For TiO2 (I4_1/amd), we look for the thickness of a film with (110) faces that brings the band gap to 2.181 eV, allowing a deviation of 0.001 eV, and we do so by running PBE calculations in CP2K. In answering this, we are restricted to the settings at which a run can be made, namely 4, 6.7, 9.3 and 12 Å.

The search opens with a run at 12 Å, which gives 2.185 eV. The first run was made at one end of the range of settings, and its value came out too high. Only settings on one side of it are left to try, so we turn next to 6.7 Å, which gives 2.150 eV. The results at 6.7 Å and 12 Å bracket the target. We therefore run at 9.3 Å, between the two, and obtain 2.182 eV. That falls within the tolerance, so no further runs are needed, and the search is complete after three runs.